## Tuning the mean nearest-neighbour distance of PbSe (rock salt) by share of Pb replaced by Sn

For PbSe (rock salt) I looked for the share of Pb replaced by Sn that gives a mean nearest-neighbour distance of 3.03 Å, accepting a deviation of up to 0.01 Å. The calculations were done with r2SCAN in the unnamed code. My runs are limited to 0, 25, 50, 75 and 100 %.

At 25 % the result is 3.07 Å.

The result lies above the target. To see which way the value moves, I made a second run at 75 %. It comes out at 3.03 Å. This is close enough to the target of 3.03 Å, and the search ends after two runs.